**The biaxial strain in the (001) plane at which Cr2As (P4/nmm) reaches the volume per atom I was after**

Using LDA in Quantum ESPRESSO, I looked for the biaxial strain in the (001) plane at which the volume per atom of Cr2As (P4/nmm) equals 12.18 Å³ to within 0.03 Å³. I could only run the calculations at -2, -1, 0, +1 and +2 %, so the answer has to come from those settings.

At +2 %, the result is 12.66 Å³. So far the value was too high. It is well established that stretching a crystal usually gives it more volume, so the next setting to try was 0 %, and it gave 12.34 Å³.

By a straight line through the last two points, the target should lie around -1.0 %. At -1 %, the nearest setting, the result is 12.17 Å³. This is within the tolerance, so the search is over.